### Finding a target volume per atom among crystals of two elements

We search among 10 crystals of two elements for one with a volume per atom of 8.57 Å³. A difference of 0.60 Å³ is allowed. Each candidate is calculated in turn with PBEsol in the unnamed code.

The table gives the known mean atomic mass of each candidate.

```
candidate,structure,mean atomic mass (u)
CrSe,CsCl type,65.48
Cr2As,P4/nmm,59.64
SnSe,rock salt,98.84
ZrIr2,cubic Laves,158.55
HfO2,R3m,70.16
Be5Au,F-43m,40.34
InP,I4/mmm,72.90
TiRh3,Cu3Au type,89.15
CoAs3,Im-3,70.92
NiO,NiAs type,37.35
```

We choose the next candidate with a rule from earlier results. For crystals of two elements, the volume per atom is mostly larger when the mean atomic mass is higher.

We start with InP. The result is 23.27 Å³.

This is too high. So we pick a crystal with a lower mean atomic mass: NiO, with 37.35 u. It gives 8.62 Å³.

It is within the tolerance, so the search ends with this crystal.